**Matching a wanted band gap among crystals that contain zinc**

Among 10 crystals that contain zinc, we seek one whose band gap is 2.0 eV, within 0.1 eV. Calculations with HSE06@PBE in GPAW check the candidates one at a time. A separate method, PBEsol, was used earlier to relax the crystal structures. We already know the mean atomic mass of all candidates. Here it is.

| candidate | mean atomic mass (u) |
|---|---|
| ZnCd3Te3S (R3m) | 102.2 |
| Zn2Al3GaO8 (Cm) | 29.2 |
| Zn2TeSe (Pmc2_1) | 84.3 |
| ZnSnO3 (R-3) | 46.4 |
| MgZn2CdS4 (Cm) | 49.5 |
| Zn4TeSe3 (P-43m) | 78.3 |
| ZnCd7S8 (P3m1) | 69.3 |
| Zn3CdTe3Se (P3m1) | 96.3 |
| Zn4SiSnO8 (I-4) | 38.3 |
| BaZnCl2F2 (R-3m) | 51.9 |

Among crystals that contain zinc, a higher mean atomic mass mostly goes with a smaller band gap, according to earlier results. The search uses this to pick the next candidate.

ZnSnO3 comes first. It gives 3.3 eV.

To bring the value down, we need a higher mean atomic mass. ZnCd7S8 has 69.3 u and gives 2.2 eV.

A linear estimate points to a mean atomic mass near 73.5 u. The nearest remaining candidate is Zn4TeSe3, with 78.3 u. Its result is 2.0 eV.

This crystal is the one that was sought, and the search stops.